At which share of Mo replaced by W does the density of states near the Fermi level of Mo (bcc) come to 0.51 states/eV per atom, within 0.01 states/eV per atom? This is answered with PBEsol in VASP. Runs are available only at 0, 25, 50, 75 and 100 %.

A first run is made at 100 %. The result is 0.48 states/eV per atom.

Too low a result at the end of the range leaves only one direction open. The first run gave such a result. The next run therefore uses 75 %. It yields 0.51 states/eV per atom. This is within the tolerance. The search ends here.